## Finding a target Debye temperature among crystals of four elements

Among 12 crystals of four elements, which one has a Debye temperature of 251.7 K to within 10.0 K? We calculate the Debye temperature with PET-OMat-S in UPET 0.3.1, taking one candidate at a time. The table below gives the mean atomic mass of each candidate, which is known beforehand.

| candidate | structure | mean atomic mass (u) |
|---|---|---|
| AgIrWMo | Pmm2 | 144.97 |
| Ga2InSbAs2 | Imm2 | 87.64 |
| Ni2PtIrSi4 | Pm | 77.13 |
| Cs2CdPbBr6 | P4/mmm | 106.49 |
| MgTi4CoO8 | F-43m | 28.76 |
| MgZnCd2O4 | Amm2 | 47.31 |
| Hf4NbCrN6 | P-3m1 | 78.58 |
| TiTaNb2O8 | Cm | 45.22 |
| La2TiRuO6 | R-3 | 52.28 |
| ZrWMo2N4 | P-3m1 | 65.37 |
| Zn4TeSe2S | Pm | 72.39 |
| NiPdSiGe | Pmn2_1 | 66.46 |

Among crystals of four elements, a higher mean atomic mass mostly goes with a lower Debye temperature, as earlier results show. This tells us which candidates to try first.

Starting with Cs2CdPbBr6, we obtain a Debye temperature of 135.4 K. This is too low, so the next candidate should have a lower mean atomic mass. We take Hf4NbCrN6, with a mean atomic mass of 78.58 u, and obtain 496.5 K. Drawing a straight line through the last two results, we expect the target near a mean atomic mass of 97.50 u. The closest remaining candidate is Ga2InSbAs2 (87.64 u), which yields 252.8 K. With this value inside the tolerance, the search is complete after three runs, and this crystal is the one sought.